Mn (bcc): lattice parameter a as a function of pressure

For Mn (bcc), the pressure was sought at which the lattice parameter a equalled 2.747 Å to within 0.001 Å. The lattice parameter a was calculated with PBEsol using VASP 6.6.1. No settings other than 0, 3, 6 and 9 GPa could be used for the runs.

The search began at 0 GPa, where the result was 2.757 Å.

The current value was too high, and because pressure usually shortens the lattice parameters, the search turned to the side this implied. At 6 GPa the result was 2.737 Å.

A linear estimate put the target at approximately 3.0 GPa. The closest setting that could be used was 3 GPa, where the result was 2.747 Å.

This value satisfied the tolerance set for the target, and the search finished after three runs in total.